## Finding the strain along [0001] under uniaxial stress that gives HfB2 (P6/mmm) the uniaxial stress I want

To find the strain along [0001] under uniaxial stress at which HfB2 (P6/mmm) has a uniaxial stress of -3.354 GPa (within 0.700 GPa), I ran a series of SCAN calculations with GPAW. Runs are only possible at -1.6, -0.8, +0.8 and +1.6 %, so the answer has to come from one of those settings.

At +1.6 %, the first result is 6.502 GPa. Because more stretching needs more tensile stress, a result that is too high points toward +0.8 %. Running that setting gives 3.322 GPa.

From a straight line through the last two runs, the target should be met at around -0.88 %. The closest setting is -0.8 %, and it gives -3.411 GPa. That falls within the tolerance, so no further runs are needed.